Which of 10 crystals with the rock-salt structure has a mean nearest-neighbour distance of 2.0450 Å, within 0.0300 Å, is determined by calculating the mean nearest-neighbour distance of one candidate at a time with PBEsol in the unnamed plane-wave code.

The candidates and their known mean atomic mass are listed below.

| candidate | mean atomic mass (u) |
|---|---|
| VO | 33 |
| ZrB | 51 |
| NaCl | 29 |
| GdP | 94 |
| SnSe | 99 |
| GdBi | 183 |
| ScBi | 127 |
| GaAs | 72 |
| GdAs | 116 |
| GdSb | 140 |

For crystals with the rock-salt structure, earlier results indicate that the mean nearest-neighbour distance is mostly larger where the mean atomic mass is higher. This trend is used to select the next candidate.

SnSe is calculated first. Its mean nearest-neighbour distance is 2.9728 Å. This is above the target, so a crystal with a lower mean atomic mass is taken next: VO, with a mean atomic mass of 33 u. It gives 2.0630 Å. The value is within the tolerance of the target, so this is the crystal that was looked for, and two runs were needed.